# Search for the share of Hf replaced by Zr that gives Hf3TiS8 (single layer) a target lattice parameter b

For Hf3TiS8 (single layer), the share of Hf replaced by Zr is varied until the lattice parameter b equals 7.258 Å within 0.003 Å. All runs use SevenNet-0 in SevenNet 0.13.0. Runs can be performed at the following settings only: 0, 33.3, 66.7 and 100 %.

The search begins at 0 %, which gives 7.193 Å. The result from the first run, made at one end of the settings, is too low. The search is thus confined to one side, and 33.3 % follows. The value obtained is 7.215 Å.

A straight line through the two latest results meets the target at about 98 %. The setting 100 % is taken as nearest and gives 7.258 Å. This is close enough to the target. The search was completed in three runs.

All runs described above are listed below in the order in which they were made.

| share replaced (%) | b (Å) |
|---|---|
| 0 | 7.193 |
| 33.3 | 7.215 |
| 100 | 7.258 |